One candidate at a time, the surface energy is calculated with PBEsol in Quantum ESPRESSO 7.5 until one of 10 films that contain indium gives 0.806 J/m² within 0.030 J/m².

Mean nearest-neighbour distance of each candidate, from earlier calculations:

| candidate | crystal structure | film | mean nearest-neighbour distance (Å) |
|---|---|---|---|
| ScInO3(0001) | R-3 | 14.4 Å | 2.0572 |
| GaInSe2(110) | P4/mmm | 8.5 Å | 2.7865 |
| GaIn4P5(100) | Imm2 | 4.1 Å | 2.4115 |
| In2O3(0001) | R-3c | 9.7 Å | 2.0748 |
| AlInAs2(100) | Pmn2_1 | 6.2 Å | 2.4936 |
| InBAsN(11-20) | R3m | 3.5 Å | 1.7301 |
| ScAl2In3N6(010) | C2/m | 9.4 Å | 2.0437 |
| Al2InSbAs2(100) | Imm2 | 8.4 Å | 2.5104 |
| GaIn2SbAs2(100) | Imm2 | 8.6 Å | 2.5445 |
| YSc2InN4(100) | I-4m2 | 6.9 Å | 2.2151 |

Among films that contain indium, those with a larger mean nearest-neighbour distance have mostly had a lower surface energy in earlier results. The choice follows this trend.

1. First candidate: ScAl2In3N6(010), with a surface energy of 2.223 J/m².
2. The result is too high. The next candidate is GaInSe2(110), with a larger mean nearest-neighbour distance of 2.7865 Å. It gives 0.332 J/m².
3. A straight line through the last two results puts the target at a mean nearest-neighbour distance of about 2.6003 Å. Nearest among those left: GaIn2SbAs2(100) (2.5445 Å), giving 0.528 J/m².
4. Linear estimate from the last two results: mean nearest-neighbour distance about 2.2013 Å. Closest remaining candidate YSc2InN4(100) (2.2151 Å) gives 1.079 J/m².
5. From a linear estimate the target lies at a mean nearest-neighbour distance of about 2.3783 Å. GaIn4P5(100), with 2.4115 Å, comes nearest of those left and gives 0.584 J/m².

No crystal found. The results and the search rule place the mean nearest-neighbour distance of the wanted crystal between 2.2151 Å and 2.4115 Å. None of the remaining untried candidates lies in that interval. Nearest value: 0.584 J/m², for GaIn4P5(100).